Task: find the biaxial strain in the (001) plane that gives AlInP2 (P-4m2) a volume per atom of 22.975 Å³, within 0.030 Å³. The answer comes from PET-OMAD-S calculations done in UPET. Runs can only be done at -1, 0, +1 and +2 %.

The first setting is 0 %, and it gives 22.793 Å³. So far the result is too low. It is known that stretching a crystal usually gives it more volume. This points to +2 % as the next setting, which gives 23.162 Å³. A straight line through the last two points crosses the target at about +1.0 %. Of the available settings, +1 % is nearest. It gives 22.992 Å³. That meets the target within the tolerance, so the search finishes with three runs.